## Using the biaxial strain in the (001) plane to bring the strain normal to the plane of MoSi2 (I4/mmm) to a chosen value

The question was at which biaxial strain in the (001) plane the strain normal to the plane of MoSi2 (I4/mmm) would reach -0.73 %, within 0.09 %, and we answered it with PBE calculations in SIESTA 5.4.2. Only the settings -2.4, -1.2, +1.2 and +2.4 % are admissible for the calculations.

At -2.4 %, the starting point, the calculation gave 0.94 %. Since a crystal that is stretched in a plane usually gets thinner across it, and our value was too high, we went to +1.2 % next. It came out at -0.43 %.

Joining the last two results with a straight line pointed to about +2.0 % for the target. The run at +2.4 %, the nearest available setting, gave -0.78 %. This was close enough to -0.73 %, so no further runs were needed.